To find the share of Nb replaced by Ti at which the lattice parameter a of Nb (bcc) is 3.310 Å, within 0.003 Å, I ran a series of calculations with PBE in VASP. Runs are possible only at 0, 25, 50, 75 and 100 %, so that is the set of settings to choose from.

The first run, at 25 %, gave 3.289 Å. The value was too low. A single run says nothing about the direction, so the second run went to 50 %, where the result was 3.263 Å. From a linear estimate based on the last two runs, the target should lie near 5 %, so I went to the nearest available setting, 0 %, and got 3.308 Å. Since this lies within the tolerance, the search was complete after three runs.